Search for the pressure at which BaNaAgSnSe4 (C2) reaches a target volume per atom

Which pressure gives BaNaAgSnSe4 (C2) a volume per atom of 29.092 Å³, within 0.200 Å³? This is determined with PET-OMat-S in UPET. The settings open to calculation are 0, 1, 2 and 4 GPa, and no others.

The search starts at 0 GPa, with a result of 30.091 Å³. The value so far is too high. Since pressure lowers the volume per atom, the next run uses 2 GPa, which gives 28.257 Å³. Taking the last two runs as a straight line, the target falls at about 1.1 GPa. The closest setting available, 1 GPa, yields 29.123 Å³. That is close enough to the target, so the search stops here.